## What biaxial strain in the (010) plane brings the minimum direct gap of Si (C2/m) to a target value

Using HSE06 in the unnamed code, I searched for the biaxial strain in the (010) plane at which Si (C2/m) has a minimum direct gap of 1.358 eV, within 0.020 eV. Keep in mind that calculations could only be done for 0, +1.2, +2.4 and +3.6 %.

I began at 0 % and got 1.105 eV. With the first run at the end of the range already too low, the search could only move one way. Running +2.4 % gave 1.576 eV. Based on a straight line through the previous two runs, about +1.3 % should do it. Running at +1.2 %, the nearest option, gives 1.351 eV. That is within tolerance of the target, so the search stops here.